Determination of the pressure at which GaB2PN2 (P3m1) attains a specified band gap

The aim is to find the pressure at which GaB2PN2 (P3m1) has a band gap of 0.71 eV, to within 0.02 eV. Calculations were performed with TASK using GPAW. Before the present calculations, each structure was relaxed with LDA. The search is restricted to the computed settings, namely 0, 5, 10 and 15 GPa.

The first run, at 0 GPa, gives 0.97 eV.

A value that is too high at the outermost setting leaves only one direction open. This was the outcome of the first run, and the search continued with 10 GPa, which gave 0.77 eV.

A linear estimate from the last two results places the target near 13.0 GPa. The closest setting, 15 GPa, gives 0.67 eV.

No setting meets the tolerance. The target of 0.71 eV lies between the results for the neighbouring settings 10 GPa and 15 GPa, but neither is close enough. The closer of the two is 15 GPa, with 0.67 eV. A straight line between the two results reaches the target at about 13.0 GPa.

The table below summarises the runs described above, listed in the sequence in which they were made.

| pressure (GPa) | band gap (eV) |
|---|---|
| 0 | 0.97 |
| 10 | 0.77 |
| 15 | 0.67 |